The question is which share of Sc replaced by In brings the volume per atom of ScN (rock salt) to 12.234 Å³, within 0.100 Å³. It is answered with PET-OMat-S in UPET. Values are available at 0, 33.3, 66.7 and 100 %. Other settings have no entries.

Run 1 is at 0 %. The result is 11.529 Å³. At the end setting of the first run, the value was too low. So the search can only move one way. 33.3 % comes next, with a result of 12.028 Å³. The last step helped, but not enough. Next is 66.7 %. It gives 12.564 Å³. The results for 33.3 % and 66.7 % lie on either side of 12.234 Å³. No setting lies between them. Neither result is within the tolerance. The best one is 33.3 %, which gives 12.028 Å³. A straight line gives about 46 % for the target.

The table below lists all runs described above, in the order they were made.

| share replaced (%) | volume per atom (Å³) |
|---|---|
| 0 | 11.529 |
| 33.3 | 12.028 |
| 66.7 | 12.564 |